The target is a density of 7.187 g/cm³ for Ba2LaTaO6 (R-3), with a tolerance of 0.007 g/cm³. The biaxial strain in the (0001) plane is varied between runs, each calculated with r2SCAN+D3(BJ)-ATM in the unnamed code. At settings other than -3, -2, -1 and 0 %, no runs could be done.

Starting at -2 %, one obtains 7.242 g/cm³. The current result is too high, and stretching a crystal usually lowers its density. This fixes the side on which the next setting is chosen. At 0 % the calculation gives 7.126 g/cm³. A linear estimate from the last two results places the target near -1.1 %. The run is made at -1 %, the closest available setting, and yields 7.190 g/cm³. The deviation from the target is now within the tolerance, and the search is concluded.

The runs described above are listed below in the order in which they were carried out.

| strain (%) | density (g/cm³) |
|---|---|
| -2 | 7.242 |
| 0 | 7.126 |
| -1 | 7.190 |